Candidates: 14 crystals of four elements. Target effective hole mass 2.031 mₑ ± 0.070 mₑ. One calculation per candidate, PBE, CP2K 2026.2. Before the runs, all structures had been relaxed with rev-vdW-DF2.

Earlier calculations give the following band gap for the candidates.

```
candidate	structure	band gap (eV)
WMoTe2Se2	P-6m2	0.430
ZrHfPtSe6	R3	0.620
YGe2SbTe5	P3m1	0.505
TaPb2SbO6	Pmm2	0.648
LaAgNCl	R3m	1.584
TlAgTeO3	Iba2	2.028
HfSnSeS3	P3m1	0.504
ZnCdGe2O4	Cm	1.073
ZrPtSnSe6	R3	0.440
WMo3Te4Se4	Pm	0.647
AgSbNCl	R3m	0.359
GeSnI2Br2	R3m	1.796
WMo3Te4S4	Pm	0.551
PtSnP2Se6	C2	0.570
```

The choice of candidates relies on earlier results for crystals of four elements, in which a larger band gap has mostly come with a larger effective hole mass.

Start with WMo3Te4Se4: 1.343 mₑ.

To bring the result up, ZnCdGe2O4 is calculated next, with a larger band gap of 1.073 eV. It gives 0.775 mₑ.

ZnCdGe2O4 moved the result away from the target, against the rule of thumb. Band gap does not decide alone. Search continues. To bring the result up, GeSnI2Br2 is calculated next, with a larger band gap of 1.796 eV. It gives 2.009 mₑ.

GeSnI2Br2: 2.009 mₑ. Meets 2.031 mₑ. Done after three runs.